Our task is to find a crystal. It should have a minimum direct gap of 1.31 eV, within 0.06 eV. The candidates are 16 crystals of three elements, and we calculate them one by one with LAK in VASP. Before these calculations, the structures were relaxed. The method used for that step was PBE+D3(BJ).

Each candidate has a known mean atomic mass. The following table lists them.

| candidate | structure | mean atomic mass (u) |
|---|---|---|
| W2Se3S | P3m1 | 106 |
| TiCdCl6 | C2 | 47 |
| WMoS4 | R3m | 68 |
| In6Se5S | Cm | 93 |
| BiSbS3 | Cm | 85 |
| MgSn3O4 | Amm2 | 56 |
| MoSeS | P6_3mc | 69 |
| AlB5N6 | P-6m2 | 14 |
| InAuCl4 | C2/m | 76 |
| Ge2CO2 | I-4m2 | 38 |
| Sn4Se3S5 | Pm | 73 |
| MoSeS | Cm | 69 |
| Hg2SiO4 | Fddd | 70 |
| WTeSe | P6_3mc | 130 |
| Mo2Se3S | P2/m | 77 |
| TiBr2F2 | Cmmm | 49 |

Earlier results for crystals of three elements show a trend. Those with a higher mean atomic mass mostly have a smaller minimum direct gap. We use this to guide our choice.

We start with WMoS4. The calculation gives 1.70 eV. The value lies above the target. The next candidate should have a higher mean atomic mass. BiSbS3 has 85 u, and it gives 1.19 eV. A straight line through the last two results puts the target at a mean atomic mass of about 81 u. Of the remaining candidates, Mo2Se3S comes nearest (77 u), and it gives 1.32 eV. That is a match. The crystal meets the target of 1.31 eV, and the search ends after three runs.